### Finding among crystals of space group P-3m1 a crystal with a given volume per atom

Among 15 crystals of space group P-3m1, the workflow searches for one with a volume per atom of 21.96 Å³ within 0.70 Å³. The volume per atom is obtained from PBEsol calculations in VASP 6.6.1, one candidate at a time. The following table gives the mean atomic mass of every candidate, which is known in advance.

| candidate | mean atomic mass (u) |
|---|---|
| CuAg5Sn6 | 109.60 |
| Mn2NiO3 | 36.09 |
| Al3Ni2Ru | 49.90 |
| Fe2N | 41.90 |
| Li4ZnFeO4 | 21.30 |
| Hf2SeN2 | 92.79 |
| Ta5Nb | 166.28 |
| GePb2Se3 | 120.66 |
| In2Ni | 96.11 |
| ZnPb2Te3 | 143.76 |
| Ni2Cu7Sn2Sb | 76.78 |
| Rb2PdC2 | 60.28 |
| Mn2ZnTe3 | 93.01 |
| CdNi2SiO6 | 35.39 |
| HfNb2CN2 | 67.39 |

The choice of candidates is guided by earlier results for crystals of space group P-3m1: there, a higher mean atomic mass mostly comes with a larger volume per atom.

The first candidate is GePb2Se3, with a calculated volume per atom of 25.98 Å³. The last result exceeds the target, so In2Ni is calculated next, with a lower mean atomic mass of 96.11 u. It gives 18.82 Å³. From the last two points, a straight line predicts a mean atomic mass of roughly 106.88 u. The nearest remaining crystal is CuAg5Sn6, with 109.60 u. It yields 21.72 Å³. At 21.72 Å³, the value for CuAg5Sn6 is within the tolerance. The search is complete after three runs.